Finding the biaxial strain in the (100) plane that gives K2BaSnO4 (C2/m) its target band gap

We want the biaxial strain in the (100) plane at which the band gap of K2BaSnO4 (C2/m) comes to 3.24 eV, give or take 0.01 eV. Calculations with HSE06@PBE in GPAW should tell us. All structures used here come from an earlier relaxation with PBEsol. Keep in mind that the calculations can only be done at 0, +1.2, +2.4 and +3.6 %.

Starting point: +2.4 %, which gives 3.14 eV. This falls short of the target, but from one run the direction is unclear. A run at +1.2 % gives 3.24 eV. Close enough to the target of 3.24 eV, so we are done after two runs.